Which pressure gives K4CdAs2 (R-3m) the lattice parameter c we want

Using PBEsol in GPAW, we look for the pressure at which K4CdAs2 (R-3m) reaches a lattice parameter c of 26.866 Å, allowing 0.090 Å either way. Runs can only be done at the following settings: 0, 2, 4 and 6 GPa.

The first result, at 6 GPa, is 25.808 Å.

Given that pressure usually shortens the lattice parameters, and with the last value too low, the search moves on to 2 GPa. That run gives 26.819 Å.

The target of 26.866 Å is met within the tolerance, and the search ends here.